We want the pressure at which ScHf5 (P-62m) has a change in volume per atom of -2.97 %, with a tolerance of 0.10 %. Each run is a PBE calculation in CP2K. Only the following settings can be used in a run: 1, 2, 3 and 4 GPa.

Starting at 2 GPa, the calculation gives -2.05 %. The value is above the target. With only one run we cannot tell which way to move, so we try 1 GPa. The result is -1.05 %.

A linear estimate from the last two runs puts the target near 2.9 GPa. We use the closest available setting, 3 GPa. It gives -3.01 %. The result meets the target of -2.97 % within the tolerance. The search stops here.